## Search for the biaxial strain in the (0001) plane that gives Si7Ge (R3) a target density

At which biaxial strain in the (0001) plane does Si7Ge (R3) have a density of 2.94 g/cm³? A deviation of up to 0.01 g/cm³ is accepted. The search uses PET-OMat-S calculations run in UPET 0.3.1. Only the settings 0, +0.8, +1.6 and +2.4 % are available for runs.

A first run at 0 % gives 2.98 g/cm³.

The current value is too high. It is known that stretching a crystal usually lowers its density. The next setting is chosen on that basis. The run uses +0.8 %. It gives 2.94 g/cm³.

The condition is fulfilled. No further runs are needed.